Target: a volume per atom of 33.862 Å³, within 0.400 Å³, among 9 crystals of space group C2/m. Each candidate is calculated with PBE in VASP, one after the other.

The mean atomic mass of each candidate is already known and is listed below.

```
candidate	mean atomic mass (u)
In2Ni3Sn2	91.88
FeReB8	32.85
NaCrO2	26.75
Li5NbO5	18.87
Ho2Ga3Fe14C2	64.04
MnFe2Co	56.39
MnCo3	57.93
Bi8Te3Se3	163.68
Al5Cu4Ag	49.70
```

Among crystals of space group C2/m, a higher mean atomic mass mostly goes with a larger volume per atom, according to earlier results. This guides the choice of candidates.

Calculation of In2Ni3Sn2 comes first and gives 18.695 Å³. Since the value is below the target, a crystal with a higher mean atomic mass is chosen next. This is Bi8Te3Se3, at 163.68 u, and it gives 33.966 Å³. That is within the tolerance, which ends the search with this crystal.